Among 8 crystals of space group Imm2, one with a longitudinal speed of sound of 5.06 km/s (tolerance 0.20 km/s) is wanted. Candidates are calculated singly with MACE-MPA-0 in MACE 0.3.16. For each candidate, the volume per atom is already known from previous calculations:

| candidate | volume per atom (Å³) |
|---|---|
| Fe3CoB4 | 7.77 |
| GeSn3C2 | 20.02 |
| Ti2Mo2CN3 | 10.05 |
| GaIn2Sb3 | 33.86 |
| YScInN3 | 13.08 |
| Fe2CoNi2 | 11.35 |
| LaYAl2O6 | 10.84 |
| Ge5Sn3C2 | 21.34 |

Among crystals of space group Imm2, a larger volume per atom has mostly gone with a lower longitudinal speed of sound in earlier results. The search uses this to pick candidates.

1. The first candidate is LaYAl2O6, with a longitudinal speed of sound of 7.56 km/s.
2. That is too high, so a crystal with a larger volume per atom comes next: GeSn3C2, with a volume per atom of 20.02 Å³. It gives 4.70 km/s.
3. The value falls short. YScInN3, with a smaller volume per atom of 13.08 Å³, is tried next and gives 7.13 km/s.

The search was aimed at 5.06 km/s and is now closed without a result. Going by the results and the rule used to pick candidates, the volume per atom should lie between 13.08 Å³ and 20.02 Å³. No untried candidate sits in that interval. The best approach came from GeSn3C2, with 4.70 km/s.